Screening crystals of space group P-6m2 for a target minimum optical phonon frequency

We search 14 crystals of space group P-6m2 for one with a minimum optical phonon frequency of 72.78 cm⁻¹ (to within 3.00 cm⁻¹), calculating candidates one by one with PBEsol in GPAW.

We start from the bulk modulus of the candidates, as found in earlier calculations.

| candidate | bulk modulus (GPa) |
|---|---|
| CsSn2AsBr2 | 30.5 |
| K2Be2SbAs | 37.2 |
| RuMoGe | 255.2 |
| Na6BiSb | 19.4 |
| Na2Be2SbAs | 40.7 |
| Na6BiAs | 20.6 |
| NaSn2AsBr2 | 32.9 |
| Al2CuIr | 160.8 |
| NiRu2Mo | 283.5 |
| RbSn2AsBr2 | 31.1 |
| Na6BiP | 21.4 |
| VRuGe | 222.3 |
| Al2CuAg | 114.4 |
| Al2NiCu | 137.5 |

Since earlier results for crystals of space group P-6m2 mostly pair a higher bulk modulus with a higher minimum optical phonon frequency, we choose candidates accordingly.

Starting with Na6BiAs, we obtain a minimum optical phonon frequency of 44.65 cm⁻¹.

The result is below the target. Next is Al2CuAg, with a higher bulk modulus of 114.4 GPa, giving 73.05 cm⁻¹.

This is the crystal we were after, which completes the search.